### Screening crystals of two elements for a target static permittivity

The search covers 12 crystals of two elements. For each candidate, the unnamed code calculates the static permittivity with r2SCAN+D3(BJ). The target is 11.45, with a tolerance of 0.40.

Earlier calculations provide the starting data. The table lists the minimum direct gap for each candidate.

```
candidate	structure	minimum direct gap (eV)
GeC	P3m1	3.62
MoS2	P6_3/mmc	1.75
SrO	P6_3/mmc	3.07
BeO	P4_2/mnm	8.22
AlP	zinc blende	4.01
MgSe	rock salt	3.59
CdCl2	CdI2 type	4.38
TiO2	P4_2/mnm	2.23
SiO2	C222_1	6.40
TiO2	P6_222	4.03
SrO2	Cmcm	3.37
WSe2	P6_3/mmc	1.61
```

In earlier results for crystals of two elements, the minimum direct gap and the static permittivity mostly move in opposite directions. Candidates with a larger minimum direct gap are therefore expected to have a lower static permittivity. This guides the choice. Candidate one is CdCl2. It yields 6.42. The value falls short of the target. A crystal with a smaller minimum direct gap is chosen next: TiO2 (P6_222), at 4.03 eV. It gives 7.68. The value is too low. AlP is calculated next, because its minimum direct gap of 4.01 eV is smaller. The result is 9.46. The result lies below the target. The search moves to a smaller minimum direct gap. The next candidate is GeC, with 3.62 eV. It yields 10.48. This result is too low. The next candidate therefore has a smaller minimum direct gap. It is MgSe, with a minimum direct gap of 3.59 eV. Its result is 15.74. The search ends without a match. The results so far and the search rule place the wanted minimum direct gap between 3.59 eV and 3.62 eV. None of the untried candidates has a value in that range. The closest result was for GeC, with 10.48.